Finding a crystal with a chosen Young's modulus among crystals of space group P-4m2 that contain tellurium

The question: which of 8 crystals of space group P-4m2 that contain tellurium has a Young's modulus of 32 GPa, within 2 GPa? The Young's modulus is calculated with PET-OMat-S in UPET, one candidate at a time. Previous calculations already give one property for each candidate. That property is the formation energy. The table shows it.

```
candidate  formation energy (eV/atom)
Li2FeTe2                       -0.496
Zn2TeS                         -0.587
MnHgTe2                        -0.141
Li2CrTe2                       -0.549
Zn4TeSeS2                      -0.666
CuAsTe2                         0.070
Zn2TeSe                        -0.573
LiInTe2                        -0.643
```

For crystals of space group P-4m2 that contain tellurium, formation energy and Young's modulus tend to move in opposite directions. A higher formation energy mostly means a lower Young's modulus. This trend steers the search.

Starting with Zn4TeSeS2, we obtain 70 GPa. The result is too high. MnHgTe2 has a higher formation energy, namely -0.141 eV/atom. It comes out at 32 GPa. The target was 32 GPa. This crystal meets it, so the search stops here.